For CS14 (R-3m), I want to know at which pressure the band gap equals 3.331 eV to within 0.006 eV. I run the unnamed code with r2SCANh at a series of settings to find out. All structures were relaxed beforehand with HSE06+D3, and I kept them fixed for the calculations reported here. I can only run calculations at the following settings: 0, 0.5, 1 and 2 GPa.

At 0 GPa I get 3.429 eV. Since the first value, taken at one end of the available settings, was too high, the remaining candidates all lie on a single side. Next comes 1 GPa, and it gives 3.331 eV. This meets the target: at 1 GPa the result is 3.331 eV, after two runs in total.